A crystal with a chosen elastic constant C33 among crystals of space group P4/m

Target: an elastic constant C33 of 305.62 GPa, within 4.00 GPa. The candidates are 11 crystals of space group P4/m. Their elastic constant C33 is calculated one by one with MACE-MPA-0 in MACE 0.3.16.

The formation energy of every candidate is known from earlier calculations. It is listed below.

```
candidate  formation energy (eV/atom)
CaTaB4C4                       -0.068
Sr2ZrPbO6                      -2.610
Co4Ni5Pd                        0.099
CaHfB4C4                       -0.296
Sr2ZrHfO6                      -3.464
Sr2HfTiO6                      -3.404
Sr2ZrNbO6                      -3.130
Sr2NbSnO6                      -2.632
Sr2HfSnO6                      -2.957
Al5CoNi4                       -0.645
Sr2HfNbO6                      -3.207
```

Earlier results cover crystals of space group P4/m. In them, a lower elastic constant C33 usually accompanies a higher formation energy. That trend guides which candidate comes next.

The first candidate is CaHfB4C4. Its elastic constant C33 comes out at 258.37 GPa. The result is too low. Next comes Sr2ZrPbO6, with a lower formation energy of -2.610 eV/atom. Its value is 267.87 GPa. That is too low. The next candidate has a lower formation energy. It is Sr2ZrHfO6, with a formation energy of -3.464 eV/atom. It gives 341.00 GPa. Linear estimate: the target lies at a formation energy of about -3.051 eV/atom. Among those left, Sr2ZrNbO6 is closest, with -3.130 eV/atom. It gives 321.36 GPa. A linear estimate from the last two results points to a formation energy near -2.862 eV/atom. The closest candidate left is Sr2HfSnO6, with -2.957 eV/atom. Its result is 304.46 GPa. This is the crystal sought. The search is complete.